**Identifying a candidate with the required ionisation energy among films with (010) faces**

This section searches 12 films with (010) faces for one with an ionisation energy of 7.0 eV within 0.1 eV. Each candidate's ionisation energy is calculated in turn with PBE, using GPAW 26.7.0. Prior to these calculations, all structures had been relaxed using PBEsol.

Earlier calculations give the following values of band gap for the candidates.

| candidate | crystal structure | film | band gap (eV) |
|---|---|---|---|
| Hf2In2O7(010) | C2/m | 9.0 Å | 2.776 |
| YAl2InN4(010) | – | 12 Å, Y at the surface | 0.917 |
| ZrTiO4(010) | Pc | 14.9 Å | 2.921 |
| LiC(010) | Immm | 4.8 Å | 3.646 |
| Si5Sn(010) | Imm2 | 11.9 Å, H-capped | 0.599 |
| Ga2AsN(010) | Cm | 10.7 Å | 1.376 |
| Ga2InAsP2(010) | Imm2 | 12.0 Å | 0.646 |
| ScAl2InN4(010) | – | 12 Å, Sc at the surface | 1.241 |
| SnS(010) | Pnma | 8.0 Å | 1.107 |
| MgSnO2(010) | P2_1/m | 7.0 Å | 1.724 |
| Sc2Ge2Te3Se2(010) | Cm | 5.7 Å | 1.158 |
| AlInAsP(010) | Pm | 6.1 Å | 0.436 |

Previous results show a tendency, within films with (010) faces, for a larger band gap to go with a higher ionisation energy. This informs the order in which candidates are examined.

1. Starting with ZrTiO4(010) gives an ionisation energy of 7.2 eV.
2. Since the result is above the target, MgSnO2(010) is chosen next for its smaller band gap of 1.724 eV. Its result is 4.6 eV.
3. Linear estimate from the last two results: band gap about 2.829 eV. Closest remaining candidate: Hf2In2O7(010), at 2.776 eV. Result: 7.1 eV.

That matches the target of 7.0 eV to within tolerance, so this crystal is the one sought, found after three runs.